### Finding a set density among crystals of space group Pmmm that contain oxygen

Aim: find which of 11 crystals of space group Pmmm that contain oxygen has a density of 4.255 g/cm³, within 0.080 g/cm³. The density is calculated with PBE in VASP, one candidate at a time.

The mean atomic mass is already known for each candidate:

```json
[
  {"candidate": "Hf3GeO8", "mean atomic mass (u)": 61.3},
  {"candidate": "SrMgHfTiO6", "mean atomic mass (u)": 43.4},
  {"candidate": "Ba2LaAg3O7", "mean atomic mass (u)": 65.3},
  {"candidate": "ZrSiGe2O8", "mean atomic mass (u)": 32.7},
  {"candidate": "BaSrTiSnO6", "mean atomic mass (u)": 48.8},
  {"candidate": "CuPbSO", "mean atomic mass (u)": 79.7},
  {"candidate": "TiIrRu2O8", "mean atomic mass (u)": 47.5},
  {"candidate": "HfGe3O8", "mean atomic mass (u)": 43.7},
  {"candidate": "BaSrZrRuO6", "mean atomic mass (u)": 51.3},
  {"candidate": "WSi2PbO8", "mean atomic mass (u)": 47.9},
  {"candidate": "LiScCr2O4", "mean atomic mass (u)": 27.5}
]
```

Among crystals of space group Pmmm that contain oxygen, a higher mean atomic mass mostly goes with a higher density, according to earlier results. We use this to choose the next candidate. Start with Ba2LaAg3O7. The run gives 6.606 g/cm³. The result is too high. Next is a crystal with a lower mean atomic mass: ZrSiGe2O8, with 32.7 u. It gives 5.301 g/cm³. Too high. So the next candidate has a lower mean atomic mass. This is LiScCr2O4, at 27.5 u. Result: 4.294 g/cm³. The result is within the tolerance. This crystal is the answer. The search took three runs.